### Screening of sheets that contain molybdenum for a target in-plane Young's modulus

Among 13 sheets that contain molybdenum, a crystal with an in-plane Young's modulus of 102.2 N/m (tolerance 3.0 N/m) was sought. Each candidate was calculated in turn with PBE in VASP. Earlier calculations had given the following values of mean nearest-neighbour distance for the candidates.

| candidate | mean nearest-neighbour distance (Å) |
|---|---|
| MoTe2 | 2.747 |
| WMoSe4 | 2.556 |
| Mo2TeSe3 | 2.574 |
| MoSeS | 2.459 |
| Mo3Se2S4 | 2.440 |
| WMoTe4 | 2.737 |
| MoTeS | 2.532 |
| TaMoTe4 | 2.759 |
| Mo2SeS3 | 2.431 |
| MoS2 | 2.411 |
| WMoSeS3 | 2.433 |
| NbMoS4 | 2.437 |
| NbMoTe4 | 2.782 |

Previous results for sheets that contain molybdenum had shown that a larger mean nearest-neighbour distance was mostly accompanied by a lower in-plane Young's modulus, and the next pick was based on this.

1. Mo2SeS3 was calculated first. Its in-plane Young's modulus came out at 118.7 N/m.
2. The value was above the target. MoTeS followed, with a larger mean nearest-neighbour distance of 2.532 Å, and yielded 100.3 N/m.

This crystal satisfied the criterion, and the search was closed.